The search covers 13 crystals that contain aluminium, with a maximum zone-centre phonon frequency without LO shift of 766.40 cm⁻¹, within 20.00 cm⁻¹, as the aim. One candidate at a time is calculated with SevenNet-0 in SevenNet. Earlier calculations give the volume per atom of each candidate, as listed in the table below.

```
candidate,volume per atom (Å³)
Al3SbAs2 (Cm),25.46
TiAl2Ag (I-4m2),16.46
ZrAlC2 (R-3m),11.53
PrAlSn (I4_1md),26.27
AlAuTe2 (R3m),31.28
Al2In3BP6 (Cm),21.49
MnAl4CoNi4 (P4mm),11.94
Al5CuIr (P-6m2),15.14
AlGaIn2Sb4 (Cm),33.28
La2ScAlO6 (Fm-3m),12.17
Al7As2P3N2 (Cm),17.77
Al3Ga4InN8 (Cm),11.78
Al4GaB3Sb8 (Cm),24.80
```

Among crystals that contain aluminium, a larger volume per atom has mostly come with a lower maximum zone-centre phonon frequency without LO shift in earlier results, which guides the selection.

1. The search starts with MnAl4CoNi4, which gives 325.54 cm⁻¹.
2. The result is too low, which points to a smaller volume per atom. The next candidate is therefore ZrAlC2, with a volume per atom of 11.53 Å³, and it gives 755.88 cm⁻¹.

With this value inside the tolerance, the search is complete after two runs.